The task is to pick out, from 11 crystals that contain indium, one that has a transverse speed of sound of 2.585 km/s within 0.050 km/s. We calculate the transverse speed of sound for a single candidate at a time with PBEsol, run in the unnamed plane-wave code. For each candidate we also know the mean nearest-neighbour distance from previous calculations. These values are collected in the following table.

| candidate | mean nearest-neighbour distance (Å) |
|---|---|
| InCu2N (R-3m) | 2.239 |
| AlGaIn4P6 (P3m1) | 2.459 |
| Al2In3P5 (R3m) | 2.443 |
| InCuAg2 (P-6m2) | 2.737 |
| Ga2In2Bi3As (Pmm2) | 2.705 |
| AlIn5As2P4 (Cm) | 2.484 |
| In2AsP (Pm) | 2.574 |
| LiMg2InS4 (I-42m) | 2.436 |
| In5AsP4 (I-4) | 2.554 |
| YSc4InN6 (Cm) | 2.238 |
| In3AsP2 (Imm2) | 2.558 |

To choose among the candidates, we rely on earlier results for crystals that contain indium. In those, a larger mean nearest-neighbour distance has mostly been accompanied by a lower transverse speed of sound.

A first calculation for In5AsP4 gives 2.507 km/s. This is too low, so we next try a crystal with a smaller mean nearest-neighbour distance: AlIn5As2P4, whose mean nearest-neighbour distance is 2.484 Å. It gives 2.599 km/s. So this is the crystal we were looking for, with a result close enough to 2.585 km/s. The search took two runs.